# A target mean nearest-neighbour distance among crystals of space group I-42m

The goal is to find, among 10 crystals of space group I-42m, a crystal with a mean nearest-neighbour distance of 1.949 Å. A deviation of 0.030 Å is accepted. The mean nearest-neighbour distance of each candidate is computed separately with SevenNet-l3i5 in SevenNet.

Each candidate's mean atomic mass is already known. The table below shows these values.

| candidate | mean atomic mass (u) |
|---|---|
| Cu2ZnSnSe4 | 78.4 |
| KScNb2O6 | 36.6 |
| ZnAg2PbS4 | 77.1 |
| KLaNb2O6 | 46.0 |
| LaLuSc2O6 | 50.0 |
| CdCu2SiTe4 | 97.2 |
| KLi2AsO4 | 24.0 |
| ZnCu2SiTe4 | 91.4 |
| KYNb2O6 | 41.0 |
| YScAl2O6 | 28.4 |

Earlier results indicate a rule for crystals of space group I-42m. Those with a higher mean atomic mass mostly show a larger mean nearest-neighbour distance. The search relies on this rule.

We start with KLaNb2O6. The calculation gives 2.172 Å. The result exceeds the target. So we choose KLi2AsO4, whose mean atomic mass is lower at 24.0 u. Its result is 1.936 Å. This crystal meets the requirement. The search ends after two runs.